**Al2Mo (I4_1/amd): finding the pressure that gives the wanted density**

We want the density of Al2Mo (I4_1/amd) to be 5.65 g/cm³, give or take 0.01 g/cm³. The setting we change is the pressure. Each run is a PBE calculation in VASP. The calculations can be done at 0, 2, 4 and 6 GPa. No other settings are available.

We start at 2 GPa. The result is 5.52 g/cm³. With the value too low, we look to what we know: pressure raises the density. This points to 4 GPa, which gives 5.59 g/cm³. Draw a straight line through the last two results. It hits the target near 5.7 GPa. We run at 6 GPa, the closest setting we have, and get 5.66 g/cm³. That falls within the tolerance. We are done after three runs.